What strain along [0001] under uniaxial stress puts the minimum direct gap of CdTe (wurtzite) at 1.56 eV? Within 0.01 eV is good enough. We try settings one by one with HSE06 in the unnamed plane-wave code. We can't pick any setting we like. We can run at -1, -0.5, 0, +0.5 and +1 %, and only there.

First run: 0 %. Result: 1.54 eV. The value is too low. To see which way it moves, we need a second run. At +0.5 % it's 1.52 eV. Put a straight line through those two points. The target sits at roughly -0.50 %. We run -0.5 %, the nearest setting, and get 1.56 eV. Close enough to 1.56 eV. We can stop.